Search over biaxial strain in the (110) plane for a specified density of YNi2B2C (I4/mmm)

We require the biaxial strain in the (110) plane that brings the density of YNi2B2C (I4/mmm) to 6.163 g/cm³ (tolerance 0.020 g/cm³). Runs were made with VASP at the PBEsol level. For this study, calculations are possible at -1.5, 0, +1.5 and +3 % and at no other setting.

Starting at 0 %, the value obtained is 6.290 g/cm³.

It is known that stretching a crystal usually lowers its density. As the present value is too high, the next run uses +1.5 %, which returns 6.160 g/cm³.

That is close enough to the target, and the search stops at this point.

For exactly 6.163 g/cm³, interpolation between the runs gives a setting of about +1.47 %.